Screening crystals of space group C2 that contain tin for a desired band gap

The aim is to find, among 14 crystals of space group C2 that contain tin, one with a band gap of 0.66 eV within 0.10 eV. Candidates are calculated one at a time with r2SCAN in VASP. Values of mean nearest-neighbour distance from prior calculations are available for all candidates:

| candidate | mean nearest-neighbour distance (Å) |
|---|---|
| Si11Sn | 2.369 |
| ZnCuAgSnSe4 | 2.474 |
| Si2SnCO8 | 1.553 |
| HfSnSe2S2 | 2.439 |
| Ti2SnO6 | 1.825 |
| WSnO5 | 1.902 |
| SiGeSn2O8 | 1.734 |
| Zn2SnPbSb2As2 | 2.578 |
| SiGeSn2Se4S4 | 2.266 |
| SnC3O8 | 1.424 |
| Si3Ge5Sn2 | 2.450 |
| Cd4Ge3SnAs8 | 2.506 |
| Si8GeSn3 | 2.443 |
| TiSn3Se2S6 | 2.519 |

Within crystals of space group C2 that contain tin, earlier data show that crystals with a larger mean nearest-neighbour distance mostly have a smaller band gap. This is used to direct the search.

The search begins with TiSn3Se2S6. Its band gap is calculated as 0.50 eV.

The result falls short of the target, so the search turns to a smaller mean nearest-neighbour distance. With ZnCuAgSnSe4, whose mean nearest-neighbour distance is 2.474 Å, the value is 0.19 eV.

The result for ZnCuAgSnSe4 moved away from the target, contrary to the rule of thumb. The mean nearest-neighbour distance therefore does not decide the matter alone. The search continues. Since the result is too low, Si11Sn is chosen next for its smaller mean nearest-neighbour distance of 2.369 Å. The result is 0.70 eV.

This crystal is the one sought, and the search ends here.